Which of the crystals of space group P3m1 that contain nitrogen has the wanted formation energy?

Here the question is which of 14 crystals of space group P3m1 that contain nitrogen reaches a formation energy of −1.200 eV/atom, give or take 0.060 eV/atom. The formation energy is computed for one candidate at a time, with PBE in Quantum ESPRESSO 7.5.

The volume per atom of each candidate is known from earlier calculations and is listed in the table below.

| candidate | volume per atom (Å³) |
|---|---|
| GaInN2 | 13.84 |
| Sc2GaN3 | 13.55 |
| TaVN | 12.16 |
| In3AsPN | 23.63 |
| Ga2InBN4 | 11.32 |
| ZnIn6SiN8 | 14.48 |
| YAlIn2N4 | 15.22 |
| AlMoN2 | 11.33 |
| ScAl2GaN4 | 11.87 |
| Y3Sc2GaN6 | 12.80 |
| YScAlN3 | 11.54 |
| AlInAs2N4 | 14.07 |
| Sc2AlInN4 | 13.90 |
| Hf5NbCN5 | 11.71 |

For crystals of space group P3m1 that contain nitrogen, earlier results suggest that the formation energy is mostly higher where the volume per atom is larger. We use this as a guide.

Starting with Y3Sc2GaN6, we obtain −1.433 eV/atom. The result lies below the target, so we pick Sc2AlInN4, whose volume per atom of 13.90 Å³ is larger. Its result is −1.093 eV/atom. A linear estimate from the last two results places the target near a volume per atom of 13.55 Å³. The nearest remaining candidate is Sc2GaN3 (13.55 Å³), which yields −1.232 eV/atom. This crystal meets the target within the tolerance, and no further candidates need to be checked.